For CaPd2Si2 (Fmmm), at which share of Pd replaced by Au does the density come to 6.546 g/cm³ within 0.100 g/cm³? This is settled by PBE calculations in CP2K. Worth bearing in mind that runs are limited to 0, 25, 50, 75 and 100 %.

The first run, at 50 %, gives 7.202 g/cm³.

Too high so far. A second run at 25 % is needed to see which way to move. Result: 6.501 g/cm³. This meets the target of 6.546 g/cm³ to within the tolerance, and the search ends.